# The mean nearest-neighbour distance of LaAlO3 (cubic perovskite) as a function of strain along [111] under uniaxial stress

Using PBE in Quantum ESPRESSO 7.5, I searched for the strain along [111] under uniaxial stress that brings the mean nearest-neighbour distance of LaAlO3 (cubic perovskite) to 2.062 Å, within 0.001 Å. The settings are limited to -1.6, -0.8, 0, +0.8 and +1.6 %, so any run has to use one of them.

The search began at +0.8 %, with a result of 2.068 Å.

At this point the result was too high. It is known that stretching a crystal usually moves its atoms apart, and that told me which side to search on. The next setting was -0.8 %, with a result of 2.061 Å.

Since this lies within the tolerance, no further runs were needed. The search took two runs in total.

By interpolating between the runs, I place the exact target of 2.062 Å at about -0.571 %.